Using Quantum ESPRESSO 7.5 with PBEsol, I searched for the share of Ga replaced by In at which the band gap of Al2Ga3N5 (Cm) comes to 2.545 eV, within 0.090 eV. Calculations were possible at 0, 33.3, 66.7 and 100 %, and at no other settings.

First run at 66.7 %: 1.102 eV. Below target. To see which way to go, the next run is at 0 %, with 2.541 eV. That meets the target of 2.545 eV within the tolerance. The search is finished.